The question here is which of 15 crystals of space group P6/mmm has a density of 5.2 g/cm³, within 0.4 g/cm³. We calculate the density for one candidate at a time, using PET-OMAD-S in UPET 0.3.1. Each candidate's mean atomic mass is already available and is shown in the table.

| candidate | mean atomic mass (u) |
|---|---|
| CaCu5 | 59.6 |
| Hf3NbB8 | 59.6 |
| BaScIr6Si4 | 120.7 |
| LuRe6Sn6 | 154.2 |
| BaSrHg10 | 185.9 |
| LiCu5 | 54.1 |
| LaZn3Si2 | 65.2 |
| RbK3Se2 | 60.1 |
| ReSeO6 | 45.1 |
| KYAu10 | 174.8 |
| NaSb3O9 | 40.9 |
| Na2Tl | 83.5 |
| CaHg5 | 173.8 |
| WSi2 | 80.0 |
| TaC2 | 68.3 |

To choose among the candidates, we relied on a trend seen in earlier results for crystals of space group P6/mmm: a higher mean atomic mass mostly comes with a higher density. For TaC2, the first candidate, the calculated density is 12.8 g/cm³. The result is above the target. We therefore pick NaSb3O9, whose mean atomic mass is lower at 40.9 u, and obtain 4.7 g/cm³. The next candidate is chosen with a straight line through the last two results, which meets the target at a mean atomic mass of about 42.6 u. This is closest to ReSeO6 (45.1 u), which gives 5.3 g/cm³. Since this crystal meets the target, we stop here.